For Au (fcc), the pressure is varied until the volume per atom is 16.02 Å³ within 0.06 Å³. Each run is a PBEsol calculation in Quantum ESPRESSO. The settings open to us are limited to 0, 4, 8, 12 and 16 GPa.

The first run, at 4 GPa, gives 16.60 Å³.

Current result too high, and pressure lowers the volume per atom, so the search moves to 8 GPa. Result: 16.29 Å³.

The last two runs give a linear estimate of about 11.5 GPa. Nearest available: 12 GPa, with 16.01 Å³.

This is within the tolerance, so the search ends.